Finding the biaxial strain in the (010) plane that gives FeRuS4 (P2/m) a target volume per atom

To find the biaxial strain in the (010) plane that brings the volume per atom of FeRuS4 (P2/m) to 14.48 Å³ (within 0.01 Å³), I ran a series of SevenNet-l3i5 calculations in SevenNet 0.13.0. Runs are only possible at 0, +0.5, +1 and +1.5 %, so I'll stick to those.

I started at +1.5 % and got 14.68 Å³. At this point the value is too high. Since stretching a crystal usually gives it more volume, I moved to +0.5 %, which gave 14.55 Å³. Fitting a straight line to the last two points puts the target near −0.04 %, so I ran the closest available setting, 0 %, and got 14.48 Å³. This is close enough to 14.48 Å³, so no further runs were needed.